Finding the biaxial strain in the (11-20) plane that gives InGaZnO4 (R3m) a chosen density

The task: find the biaxial strain in the (11-20) plane at which the density of InGaZnO4 (R3m) comes to 6.358 g/cm³, within 0.008 g/cm³. The runs use PBEsol in VASP. Only a limited set of settings is available. It consists of -3, -2, -1 and 0 %.

We start at -2 %. The result is 6.474 g/cm³. We know that stretching a crystal usually lowers its density. The current value is too high. This points to -1 % as the next setting. The result is 6.418 g/cm³. Draw a straight line through the last two results. It hits the target at about +0.1 %. We run the nearest setting, 0 %, and get 6.359 g/cm³. It meets the tolerance. In total the search took three runs.

For reference, every run is listed below in sequence.

```json
[
  {"strain (%)": -2, "density (g/cm³)": 6.474},
  {"strain (%)": -1, "density (g/cm³)": 6.418},
  {"strain (%)": 0, "density (g/cm³)": 6.359}
]
```